## Tuning the minimum direct gap of Si (P6_3/mmc) by biaxial strain in the (0001) plane

We search for the biaxial strain in the (0001) plane that brings the minimum direct gap of Si (P6_3/mmc) to 0.464 eV ± 0.040 eV, using PBEsol in FLEUR. Calculations are available only at 0, +1.5, +3 and +4.5 %.

We start at 0 % and obtain 0.974 eV. Since the first run, at the extreme setting, came out too high, the search can only move in one direction. +1.5 % comes next and gives 0.710 eV.

By a linear estimate, the target lies at about +2.9 %. The next run uses +3 %, the nearest available, and gives 0.448 eV. This is within the tolerance, so the search ends after three runs.